In this part we want to find which of 11 crystals that contain titanium has a bulk modulus of 154.44 GPa, within 6.00 GPa. The bulk modulus is calculated for one candidate at a time with r2SCAN in VASP.

We start from the volumes per atom of the candidates, which were calculated before:

```
candidate           volume per atom (Å³)
Zr3TiN4 (Pm-3m)                     11.5
ZrTiAl4O10 (Amm2)                   10.6
TiAs (NiAs type)                    17.7
Ti3TlN (Pm-3m)                      14.8
Ti2SiGeO8 (I-4m2)                   10.1
TiNbC2 (P4/mmm)                     10.9
TiB2 (P6/mmm)                        8.5
TiNbB4 (P6/mmm)                      8.9
Ti3SnC (Pm-3m)                      15.2
ZrTiC2 (P4/mmm)                     11.7
TiCdCu2Se4 (I-42m)                  23.3
```

Previous results for crystals that contain titanium suggest that the volume per atom and the bulk modulus tend to move in opposite directions: a larger volume per atom mostly means a lower bulk modulus. We let this guide our choice.

1. For TiCdCu2Se4, our first candidate, we get a bulk modulus of 65.48 GPa.
2. This is too low, so next we tried a crystal with a smaller volume per atom: TiAs, whose volume per atom is 17.7 Å³. It gives 125.51 GPa.
3. This is lower than we want, so we went to Ti3SnC, whose volume per atom of 15.2 Å³ is smaller. We get 158.22 GPa.

So this is the crystal we were looking for.